**Finding the biaxial strain in the (001) plane that gives NaSrIn3P4 (P-43m) a chosen density**

Using r2SCAN in VASP 6.6.1, we vary the biaxial strain in the (001) plane for NaSrIn3P4 (P-43m) until its density comes to 3.750 g/cm³, within 0.005 g/cm³. The set of possible settings is limited to 0, +1, +2 and +3 %.

Our first run is at 0 %. It yields 3.858 g/cm³. Our value is too high. It is known that stretching a crystal usually lowers its density. Following that, we try +2 % and obtain 3.786 g/cm³. A straight line through the last two runs reaches the target at about +3.0 %. The nearest available setting is +3 %, which gives 3.752 g/cm³. This result is close enough to 3.750 g/cm³, so we stop here.